Out of 12 films that contain osmium, which one has a work function of 5.40 eV, to within 0.04 eV? I calculated the candidates one by one with PBEsol in VASP. The mean nearest-neighbour distance values below come from earlier calculations, one for each candidate.

| candidate | crystal structure | film | mean nearest-neighbour distance (Å) |
|---|---|---|---|
| BeOs4Si2Ge(110) | – | 8 Å, Ge at the surface | 2.448 |
| BeCdOs4Si2(110) | – | 8 Å, Cd at the surface | 2.473 |
| LuYAgOs(110) | F-43m | 4.8 Å | 2.734 |
| OsSi(001) | P2_13 | 4.7 Å | 2.425 |
| BeOs2Si(110) | Heusler | 6.1 Å | 2.438 |
| OsSe2(010) | Pnnm | 14.9 Å | 2.417 |
| OsO2(100) | rutile | 6.7 Å | 1.936 |
| OsSbSe(010) | P2_1/c | 9.5 Å | 2.469 |
| Os3Bi2Sb4(100) | – | 9 Å, Bi at the surface | 2.592 |
| ZrOs2(10-10) | P6_3/mmc | 13.4 Å | 2.645 |
| Os3Sb4P2(100) | – | 9 Å, P at the surface | 2.421 |
| LuOs2Si2(100) | I4/mmm | 8.2 Å | 2.497 |

For films that contain osmium, earlier results show that those with a larger mean nearest-neighbour distance mostly have a smaller work function. That helps decide which candidate to try next.

The first candidate is LuYAgOs(110), with a work function of 3.28 eV. The value is below the target. A crystal with a smaller mean nearest-neighbour distance is needed, so I took OsO2(100) (mean nearest-neighbour distance of 1.936 Å), and it gives 5.39 eV. This crystal matches the target within tolerance, which ends the search.